Setting the density of Cd2HgSeS2 (P3m1) through the biaxial strain in the (0001) plane

The question here is at which biaxial strain in the (0001) plane the density of Cd2HgSeS2 (P3m1) reaches 5.896 g/cm³, within 0.007 g/cm³. I answered it with optB86b-vdW calculations in VASP. Keep in mind that we can run it at -0.8, 0, +0.8 and +1.6 %, and at no other setting.

At +1.6 %, the first calculation gave 5.752 g/cm³. Up to now the value is too low. It is known that stretching a crystal usually lowers its density. Following that, the search moves on to 0 %, where the result is 5.848 g/cm³.

The linear estimate from the two latest runs is about -0.80 %. At -0.8 %, the nearest setting available, the result was 5.896 g/cm³. That meets the target within the tolerance, so there was no need to go further. In all, the search used three runs.